Determination of the thickness of a film with (110) faces at which V (bcc) attains a specified mean nearest-neighbour distance

A value of the thickness of a film with (110) faces is sought for which V (bcc) has a mean nearest-neighbour distance of 2.4710 Å, within 0.0040 Å. The mean nearest-neighbour distance is calculated with MACE-MPA-0 using MACE 0.3.16. No settings other than 4.2, 8.4, 12.6 and 16.7 Å are available for runs.

Starting at 16.7 Å, the calculation yields 2.5459 Å. At the outermost setting used in the first run, the value came out too high, which leaves only the settings on one side. Of these, 8.4 Å is taken next and gives 2.5138 Å. Since the target was approached but not reached, the search is continued to 4.2 Å, where 2.4736 Å is obtained. Agreement with the target within the tolerance is reached, and the search is closed, three runs having been made.